### Selection of crystals of space group C222_1 that contain oxygen by minimum direct gap

For 10 crystals of space group C222_1 that contain oxygen, the minimum direct gap is calculated successively with PBE0@PBE in GPAW until one is found with a value of 5.652 eV, within 0.200 eV. The crystal structures used in these calculations had previously been relaxed with PBEsol. The table below gives the mean atomic mass, known in advance, for every candidate.

| candidate | mean atomic mass (u) |
|---|---|
| LaP3O9 | 28.9 |
| SiCO4 | 17.3 |
| LaSb3O9 | 49.9 |
| LaN3O9 | 25.0 |
| SnSiO4 | 35.1 |
| SiGeO4 | 27.5 |
| Li2BeSiO4 | 14.4 |
| SiO2 | 20.0 |
| LaAs3O9 | 39.1 |
| AlPO4 | 20.3 |

For crystals of space group C222_1 that contain oxygen, the minimum direct gap has been found in most cases to decrease as the mean atomic mass increases, which informs the selection of the next candidate. For SiO2, the first candidate, the minimum direct gap is found to be 8.193 eV. This result is too high, so a crystal with a higher mean atomic mass is taken next: SnSiO4, whose mean atomic mass is 35.1 u. It gives 5.610 eV. The value lies within the tolerance of the target, and the crystal sought has been identified after two runs.